The density of Ni4CuAgSn2 (R-3m) should come to 9.502 g/cm³, give or take 0.009 g/cm³. We vary the biaxial strain in the (10-10) plane and compute the density with MACE-MPA-0 in MACE. The search is limited to -1.5, -0.75, 0, +0.75 and +1.5 %. Runs at other settings are not possible.

We start at -0.75 %. The result is 9.547 g/cm³.

Because stretching a crystal usually lowers its density, a result that is too high calls for a move toward +0.75 %. That run gives 9.457 g/cm³.

A straight line through the last two runs reaches the target near 0.00 %. The closest available setting is 0 %, which gives 9.506 g/cm³.

This is within the tolerance, so the search ends.